**The Debye temperature of crystals that contain strontium and the search for a given value**

I searched 8 crystals that contain strontium for a Debye temperature of 204 K, allowing 9 K. The calculations were made with MACE-MPA-0 in MACE, one candidate after another.

Each candidate's mean atomic mass, known in advance, is given below:

```
candidate,structure,mean atomic mass (u)
NaSrSn2O6,Cmmm,44.40
SrInSn,P6_3/mmc,107.05
BaSrZrRuO6,Cm,51.32
Sr3Zr2RuO9,P4/mmm,46.02
BaSrCa2Sb2O,I4mm,80.66
Sr2NbSnO6,P4/m,48.29
Ba2SrSi6,C2/m,58.98
SrPd2AsP,I4mm,81.27
```

The search was guided by a trend seen in earlier results for crystals that contain strontium, namely that a higher mean atomic mass mostly comes with a lower Debye temperature.

The first calculation, for BaSrCa2Sb2O, gave 263 K. That is too high, so I took a crystal with a higher mean atomic mass next: SrPd2AsP, with a mean atomic mass of 81.27 u. It gave 255 K. Since this exceeds the target, I turned to a crystal with a higher mean atomic mass, namely SrInSn (107.05 u), and obtained 210 K. The search can stop here, as this crystal matches the target value, 204 K.